## Picking a crystal by formation energy from among crystals that contain barium

Let's find a crystal among 12 crystals that contain barium whose formation energy is -2.67 eV/atom, within 0.04 eV/atom. We run the unnamed code with PBEsol on one candidate at a time. From earlier calculations, we already know the volume per atom of each candidate:

```
candidate              volume per atom (Å³)
BaS (rock salt)                      31.732
Ba3In2S3O3 (Imm2)                    22.948
Ba2SnO4 (Pnma)                       18.568
BaNiF6 (R-3m)                        13.344
BaPbIClF2 (Pm)                       24.428
BaSrTi2O6 (I4mm)                     12.226
BaSrZrSnO6 (P4_2/mmc)                13.987
BaCaNb2O6 (P4/mmm)                   13.062
BaSrZrTiO6 (Pmm2)                    13.424
BaMg3Nb2Al2O12 (I4mm)                12.509
Ba4MgO5 (I4/m)                       18.309
Ba3Hf2SnO9 (P4/mmm)                  14.250
```

Earlier results give a useful rule for crystals that contain barium: where the volume per atom is larger, the formation energy is mostly higher as well. We let this guide the choice. We start with BaNiF6, and its formation energy comes out as -2.48 eV/atom. The result exceeds the target. The next choice, BaMg3Nb2Al2O12, has a smaller volume per atom of 12.509 Å³ and gives -2.67 eV/atom. This is the one, so we stop the search here.